## Search over biaxial strain in the (001) plane for a target volume per atom of WMoO6 (Fm-3m)

Target: a volume per atom of 14.2 Å³ (tolerance 0.1 Å³) for WMoO6 (Fm-3m), to be reached by adjusting the biaxial strain in the (001) plane. Method PBEsol, code GPAW 26.7.0. No settings other than 0, +1, +2 and +3 % can be run.

The first run, at 0 %, gives 13.6 Å³.

The current value is too low. Since stretching a crystal usually gives it more volume, the next run uses +2 %, which gives 14.2 Å³. This matches the target within tolerance. Two runs in total.